# Which of the crystals that contain nickel meets a target maximum atomic spin moment?

The aim is to identify, from 14 crystals that contain nickel, a crystal whose maximum atomic spin moment equals 3.42 μB with a tolerance of 0.10 μB. Candidates are calculated one after another with WC in FLEUR. Prior to these calculations, all structures were relaxed using PBEsol. Earlier calculations provide the density of states near the Fermi level for every candidate, as summarised in the following table.

```
candidate  structure  DOS within 0.2 eV of the Fermi level (states/eV per atom)
Ni3Pd           C2/m                                                      1.565
CdFeNiPb        P4mm                                                      0.854
Ni3Pt           R-3m                                                      1.562
CoNiPtRu        Pmmm                                                      1.601
MnGaNiRh        Pmmm                                                      0.408
MnFeNi6       P4/mmm                                                      0.761
CoNiCu3Pt       P4mm                                                      1.032
MnNi2Sb      Heusler                                                      0.553
MnFeCoNi5       Pmm2                                                      0.818
Ni2PdPt          R3m                                                      1.508
MnFeNi2         Pmmm                                                      1.242
MnCo4Ni3       P-4m2                                                      0.984
Co8NiRu         P3m1                                                      0.963
LiNiO2          R-3m                                                      0.594
```

Earlier results for crystals that contain nickel indicate that those with a higher density of states near the Fermi level mostly have a smaller maximum atomic spin moment, and this trend guides the choice of candidates.

CoNiPtRu is calculated first and gives 1.33 μB. The result is below the target, so MnFeCoNi5, with a lower density of states near the Fermi level of 0.818 states/eV per atom, is calculated next and gives 3.00 μB. Joining the two most recent results with a straight line indicates a density of states near the Fermi level of roughly 0.621 states/eV per atom. LiNiO2, at 0.594 states/eV per atom, is the closest remaining choice and returns 0.77 μB. LiNiO2 does not follow the expected trend, as its result lies further from the target. Evidently the density of states near the Fermi level is not decisive on its own, and further candidates are calculated. With the value too low, a lower density of states near the Fermi level is sought, and MnGaNiRh (0.408 states/eV per atom) is selected. It returns 3.47 μB. The target is reproduced within the tolerance, and this crystal is accordingly selected.